**Finding a crystal with a set defect formation energy among copper interstitials in crystals that contain arsenic**

Which of 12 copper interstitials in crystals that contain arsenic has a defect formation energy of 0.818 eV, within 0.020 eV? The search answers this by calculating one candidate at a time with MACE-MPA-0 in MACE. The maximum shift of a host atom of each candidate is known from earlier calculations. The table lists these values.

```
candidate   crystal structure                                                                         defect  max. shift of a host atom (Å)
Ga3InSb3As               Amm2                                              Cu interstitial, cell of 33 atoms                            0.2
AlIn2As3                 Imm2                                              Cu interstitial, cell of 31 atoms                            0.1
Al2GaAs2P                P3m1                                              Cu interstitial, cell of 25 atoms                            0.1
AlAs              zinc blende                                              Cu interstitial, cell of 55 atoms                            0.1
Ba3AlAs3                 Cmce                                              Cu interstitial, cell of 29 atoms                            0.7
Ga6SbAs5                   Cm                                              Cu interstitial, cell of 25 atoms                            0.2
CaSbAsO6                 P312                                              Cu interstitial, cell of 28 atoms                            0.2
GaAs                 wurtzite                                              Cu interstitial, cell of 37 atoms                            0.1
Al5GaAs6                 Pmm2                                              Cu interstitial, cell of 25 atoms                            0.1
CaMgZn4As4               P2/m                                              Cu interstitial, cell of 31 atoms                            0.6
Al3AsP2                  P3m1                                              Cu interstitial, cell of 25 atoms                            0.1
Ga2AsP                     Cm  Cu interstitial, −0.75% biaxial strain in the (11-20) plane, cell of 37 atoms                            0.1
```

For copper interstitials in crystals that contain arsenic, earlier results link maximum shift of a host atom and defect formation energy. A higher value of one mostly comes with a lower value of the other. The choice of candidates follows this.

A first calculation for the Cu interstitial in Al3AsP2 yields a defect formation energy of 1.351 eV.

The result is too high. So the search turns to a larger maximum shift of a host atom. The choice is the Cu interstitial in Ga3InSb3As, at 0.2 Å. Its result is 0.983 eV.

This result is too high. A crystal with a larger maximum shift of a host atom is therefore next. This is the Cu interstitial in CaMgZn4As4, with a maximum shift of a host atom of 0.6 Å. It gives 0.830 eV.

This value is close enough to the target. No further crystal is checked.